**Determination of the strain along [110] under uniaxial stress at which MgAl2O4 (spinel) attains a target band gap**

Calculations with r2SCAN in the unnamed code were used to find the strain along [110] under uniaxial stress that brings the band gap of MgAl2O4 (spinel) to 6.204 eV within 0.003 eV. Within this data set, the setting takes the values -1, 0, +1 and +2 % only.

The search starts at 0 %, with a result of 6.195 eV. As the value is below the target and its dependence on the setting is not yet known, a further run was made at -1 %, yielding 6.202 eV. With this result inside the tolerance, the search is complete. It required two runs.